Adjusting the share of Pd replaced by Pt to set the volume per atom of PdSeS (P2_1/c)

We sought the share of Pd replaced by Pt at which PdSeS (P2_1/c) had a volume per atom of 21.24 Å³, within 0.04 Å³, and answered the question with PBEsol in GPAW 26.7.0. Only the settings 0, 25, 50, 75 and 100 % were open to calculation.

At 0 %, the first calculation yielded 19.44 Å³. The opening run sat at the limit of the available settings and fell short of the target. With every remaining setting lying on one side, 25 % followed and gave 20.20 Å³. By a linear estimate through the last two points, the target lay at about 59 %. At 50 %, the nearest setting that could be used, the result was 20.67 Å³. A straight line through the two most recent runs met the target at roughly 80 %. Since 75 % was the nearest available setting, it was taken next. It gave 21.11 Å³. Since the last step had moved toward the target without reaching it, the search went on to 100 %. This gave 21.31 Å³. 75 % and 100 % were neighbouring settings, and the target of 21.24 Å³ lay between their results, yet neither came within the tolerance. The closer was 100 %, with 21.31 Å³. A straight line between the two results reached the target at about 91 %.